## Which biaxial strain in the (001) plane brings CdAu10Sn (C2) to the wanted volume per atom

Here is how I looked for the biaxial strain in the (001) plane that brings the volume per atom of CdAu10Sn (C2) to 18.72 Å³, within 0.02 Å³. All runs used PBE in SIESTA. For the setting itself, the options are limited to -1.5, -0.75, 0, +0.75 and +1.5 %.

The first run, at 0 %, gave 18.82 Å³.

With the current value too high, and given that stretching a crystal usually gives it more volume, the sensible next step was -0.75 %. It produced 18.73 Å³. This lands close enough to the target of 18.72 Å³, and the search ended after two runs.